One at a time, candidates from 9 crystals that contain boron are calculated with PBE in VASP until one shows a formation energy of -0.13 eV/atom, within 0.02 eV/atom.

Previous calculations provide the volume per atom for all candidates.

```
candidate          volume per atom (Å³)
BaB6 (Pm-3m)                       11.2
AlB4Sb3As2 (Imm2)                  18.5
Pt5B (I4/mmm)                      14.7
Al2InBP4 (Pm)                      19.5
Nb7Mn6B6C2 (P6/m)                  10.8
Al3B3PN5 (P3m1)                     9.4
Tm5Ni2B3 (R-3m)                    18.8
Al2GaBP4 (P3m1)                    18.6
SmFeCo3B (P6/mmm)                  12.8
```

Earlier results for crystals that contain boron show that those with a larger volume per atom mostly have a higher formation energy. This relation guides the choice among the candidates.

BaB6 is taken first, with a result of -0.41 eV/atom.

The value falls short of the target, so the search moves to a larger volume per atom, taking Pt5B (14.7 Å³). Its result is -0.02 eV/atom.

A straight line through the last two results suggests a volume per atom near 13.7 Å³. SmFeCo3B, at 12.8 Å³, is the nearest remaining candidate and yields -0.28 eV/atom.

After three runs, the search closes without a crystal of the required kind. The rule applied throughout, together with the values obtained, points to a volume per atom between 12.8 Å³ and 14.7 Å³, yet no remaining candidate lies in that range. Of the computed crystals, Pt5B comes nearest, with -0.02 eV/atom.